Among 13 crystals of space group R-3m that contain arsenic, we looked for one with a density of 5.7 g/cm³, allowing 0.2 g/cm³, and evaluated the candidates one by one with PBE in CP2K. Below, each candidate is shown with its known mean atomic mass.

| candidate | mean atomic mass (u) |
|---|---|
| MgZrAs2 | 66 |
| LiAsSe2 | 60 |
| LiSn2As2 | 79 |
| KAsS2 | 45 |
| Cd2AsCl | 84 |
| TaAgAs2 | 110 |
| ScAlAs2 | 55 |
| AgAsSe2 | 85 |
| Al4As3 | 48 |
| Ca2AsI | 70 |
| SbAs3 | 87 |
| SrZrAs2 | 82 |
| Hf5As4C | 120 |

For crystals of space group R-3m that contain arsenic, earlier results show a higher density mostly where the mean atomic mass is higher, so this trend guides the search.

The search began with Hf5As4C, with a result of 10.9 g/cm³. Too high, so a lower mean atomic mass was needed next. MgZrAs2, with a mean atomic mass of 66 u, yields 5.1 g/cm³. The last two results, taken on a straight line, call for a mean atomic mass near 72 u, and the best match remaining, Ca2AsI with 70 u, gives 3.7 g/cm³. With Ca2AsI the value moved the wrong way, so the mean atomic mass is not the only factor at work, and we carried on with the remaining candidates. Since the result is too low, we chose SbAs3, whose mean atomic mass is higher at 87 u, and obtained 5.6 g/cm³. This lies within the tolerance around the target of 5.7 g/cm³, so this crystal is the one sought, found after four runs.